For ZnPt (P4/mmm), the share of Zn replaced by Ni is sought at which the density comes to 14.8 g/cm³ within 0.1 g/cm³. The runs use PBE in VASP 6.6.1. Calculations are available only at the following settings: 0, 33.3, 66.7 and 100 %.

A first run is made at 66.7 %. It gives 15.4 g/cm³.

The result lies above the target, and one run cannot show which way to move. The run at 0 % gives 14.8 g/cm³. The target of 14.8 g/cm³ is thus met within the tolerance, and the search stops here.